# Selecting from crystals of four elements by formation energy

Among 11 crystals of four elements, which one has a formation energy of -1.002 eV/atom, within 0.100 eV/atom? To answer this, we calculate the formation energy with PBE in VASP, one candidate after another.

Each candidate is listed with its mean atomic mass, which is known beforehand.

```
candidate     structure  mean atomic mass (u)
Cs2VTlF6          Fm-3m                    64
MnCrTl2Cl6       P4/mmm                    73
Al4Ga4Sb5As3       P3m1                    76
Ga4SbAs4P            Cm                    73
Ga3In3Sb5N           Cm                    98
Rb2TaNbO6        P4/mmm                    54
NaLiCO3            C2/m                    15
MgZnSi2O6            Cm                    24
MgHfTa2O8            P2                    58
V3Pd2RuAs3           Cm                    77
CoNiCu4Sn2         Amm2                    76
```

Earlier results suggest a rule that holds for crystals of four elements. Where the mean atomic mass is higher, the formation energy is mostly higher as well. We follow this rule in choosing candidates. A first calculation, for Cs2VTlF6, gives a formation energy of -2.676 eV/atom. The value is too low. A higher mean atomic mass is called for, so V3Pd2RuAs3 comes next (77 u). The result is -0.292 eV/atom. This is too high. The next candidate should have a lower mean atomic mass. We take MnCrTl2Cl6, with a mean atomic mass of 73 u. It gives -1.043 eV/atom. This crystal meets the requirement, and the search ends.